The task is to find the share of Ga replaced by Al at which Ga4Bi2SbP (I-42m) has a Poisson's ratio of 0.2553, to within 0.0006. The calculations use PET-MAD-S 1.6 in UPET. Our choice is restricted to 25, 50, 75 and 100 %, because these are the only settings at which a run can be done.

The first run, at 25 %, gives 0.2495.

With the first run at one end of the range giving too low a value, the search can only continue toward the other end. The next step is 50 %, which yields 0.2551. Since this lies within the tolerance, we stop here.